# Minimum direct gap among crystals that contain zirconium

Search among 8 crystals that contain zirconium for a minimum direct gap of 0.8 eV, within 0.1 eV. Each minimum direct gap is calculated separately, with PBE in VASP 6.6.1. Below is the formation energy for each candidate, taken from earlier calculations.

| candidate | formation energy (eV/atom) |
|---|---|
| ZrHfPb2O6 (P4/mmm) | -2.5081 |
| ZrHfO4 (P2_1/m) | -3.4676 |
| CaZrFe2O6 (R32) | -2.1464 |
| Ba3ZrHf2O9 (Cmmm) | -3.3518 |
| Zr2HfTiO8 (P-42m) | -3.3510 |
| ZrFeO3 (R3c) | -2.3594 |
| ZrSiPb2O6 (Amm2) | -2.2572 |
| Sr2ZrSnS6 (P-3m1) | -1.2815 |

In crystals that contain zirconium, the minimum direct gap is mostly smaller where the formation energy is higher. Earlier results show this, and we use it to choose.

First candidate: Zr2HfTiO8, giving 3.4 eV.

Too high. Next comes a crystal with a higher formation energy, CaZrFe2O6 (-2.1464 eV/atom). Result: 0.8 eV.

This is the crystal that was sought.